## Determination of the thickness of a film with (11-20) faces that yields a target surface energy in ZnSiCS (R3m)

The question addressed here is at which thickness of a film with (11-20) faces the surface energy of ZnSiCS (R3m) reaches 1.000 J/m², within 0.020 J/m². It is answered by PET-OMat-S calculations in UPET. Within the present scheme, calculations are possible exclusively at 4.9, 6.6, 8.2 and 9.9 Å.

At 6.6 Å, the first calculation yields 0.761 J/m². This is too low, and a single run does not show in which direction to move. A second run is therefore made at 9.9 Å, giving 0.656 J/m². The change moved the value away from the target. The next run is therefore made on the other side, at 4.9 Å, and yields 0.992 J/m². The target, 1.000 J/m², is thus reached within the tolerance after three runs.